To find a mean nearest-neighbour distance of 2.9535 Å within 0.0200 Å among 10 crystals that contain bismuth, we calculated the candidates one at a time with rev-vdW-DF2 in Quantum ESPRESSO.

Here is the mean atomic mass of every candidate, known beforehand:

```
candidate           mean atomic mass (u)
ZnPbBiBr (P-6m2)                     140
Bi3SbTe4S2 (Cm)                      132
CuBiNF (P3m1)                         76
Ge2BiSbS5 (R3m)                       71
Cd3Bi2S2Cl8 (C2/m)                    74
GeSnBi4Te8 (C2/m)                    146
Pb4Bi4Te5Se5 (Pm)                    150
Ge3Bi2Te6 (R3m)                      127
Ge2BiSbSe5 (P3m1)                     97
GeBi2S4 (R-3m)                        88
```

In earlier results for crystals that contain bismuth, the ones with a higher mean atomic mass have mostly had a larger mean nearest-neighbour distance too. We use this to pick the next candidate. The search begins with GeBi2S4, at 2.6130 Å. The result is below the target, so the next candidate should have a higher mean atomic mass. Ge3Bi2Te6, with 127 u, comes out at 2.9597 Å. That fits, so the search stops with this crystal.